Among 8 crystals that contain aluminium, we look for a phonon-limited resistivity at 300 K of 17 μΩ cm within 1 μΩ cm. Candidates are run one after another with r2SCAN in the unnamed plane-wave code. Known values of the Fermi velocity, taken from earlier calculations, are given for all candidates in the table.

| candidate | mean Fermi velocity (×10⁵ m/s) |
|---|---|
| NbAlC2 (R-3m) | 7.268 |
| Al2NiCu (Heusler) | 10.560 |
| TaAlCuAg (P4mm) | 6.685 |
| AlNiRh (P3m1) | 4.842 |
| Al2CuRh (P4/mmm) | 7.405 |
| TiAlAg2 (P4mm) | 4.301 |
| Al2CuIr (P4/mmm) | 7.402 |
| Al2RhRu (Heusler) | 8.907 |

For crystals that contain aluminium, earlier results mostly pair a higher Fermi velocity with a lower phonon-limited resistivity at 300 K. Candidates are picked with this in mind.

Starting from AlNiRh, the calculated phonon-limited resistivity at 300 K is 10 μΩ cm.

Too low. Moving to a lower Fermi velocity, we try TiAlAg2 (4.301 ×10⁵ m/s) and get 17 μΩ cm.

With this result, the crystal that was looked for is found after two runs.